**Dependence of the density of Ba2TaAlO6 (P4/mmm) on the biaxial strain in the (100) plane**

I looked for the biaxial strain in the (100) plane at which the density of Ba2TaAlO6 (P4/mmm) reaches 7.450 g/cm³, within 0.020 g/cm³, by calculating it with PET-OMat-S in UPET. Only -2, -1, 0, +1 and +2 % can be used as settings.

I started at −1 %, which gives 7.355 g/cm³.

I found the value to be too low. As stretching a crystal usually lowers its density, the next setting to try was −2 %, and it gave 7.454 g/cm³.

That is close enough to the target of 7.450 g/cm³, and no further runs were needed.